Density of Ni5Ge3 (C2/c) as a function of pressure

The pressure is sought at which the density of Ni5Ge3 (C2/c) comes to 8.853 g/cm³, to within 0.040 g/cm³. Runs use PET-OMAD-S with UPET 0.3.1. The answer is limited to the computed settings, which are 0, 5, 10, 15 and 20 GPa.

A first calculation at 10 GPa yields 9.345 g/cm³. The last result is too high. As pressure raises the density, the next candidate is 0 GPa, whose run gives 8.877 g/cm³. This value is close enough to 8.853 g/cm³, so no further runs are needed. Total: two runs.